A target mean nearest-neighbour distance of 2.6501 Å for CdHg3Br8 (P-42m), within 0.0005 Å, is approached by varying the biaxial strain in the (001) plane, with each run computed using PBE+D3(BJ) in VASP. No settings other than -2, -1, 0, +1 and +2 % were available for the calculations.

At 0 %, a value of 2.6524 Å is obtained. Because stretching a crystal usually moves its atoms apart and the current value was too high, -2 % was chosen for the next run, giving 2.6479 Å. From a straight line through the two most recent results, the target is expected at about -1.0 %. At -1 %, the nearest available setting, 2.6501 Å is obtained. The tolerance is therefore satisfied, and the search was completed after three runs.